Among 12 crystals that contain nitrogen, the task is to identify a crystal whose minimum direct gap equals 1.65 eV within 0.06 eV. Each candidate in turn is calculated with PBE in GPAW 26.7.0. The mean nearest-neighbour distance of each candidate, known from earlier calculations, is listed in the table below.

```
candidate     structure  mean nearest-neighbour distance (Å)
Ca3BiN            Pm-3m                                2.663
YGa3N4             P3m1                                2.021
Cs2CdFeSi6N6      Fm-3m                                2.014
Zr3Ge3N8             C2                                1.910
Sr3BiN            Pm-3m                                2.846
Ga3InN4            P3m1                                2.007
Sc2InN3          I4/mmm                                2.232
Cs2Zn3TeN2       P6/mmm                                2.500
Sc2AlN3            Immm                                2.141
AlIn3N4           P-43m                                2.026
Ge3N2O3          Cmc2_1                                1.890
Sc2AlInN4          C2/m                                2.175
```

Earlier results for crystals that contain nitrogen indicate that a larger mean nearest-neighbour distance mostly goes together with a smaller minimum direct gap. The choice of candidates was based on this.

For YGa3N4, the first candidate, the minimum direct gap is 1.48 eV. As this is below the target, the next candidate is Zr3Ge3N8, whose mean nearest-neighbour distance of 1.910 Å is smaller. Its calculation yields 1.66 eV. Since this lies within the tolerance, the crystal in question is the one sought, and the search stops after two runs.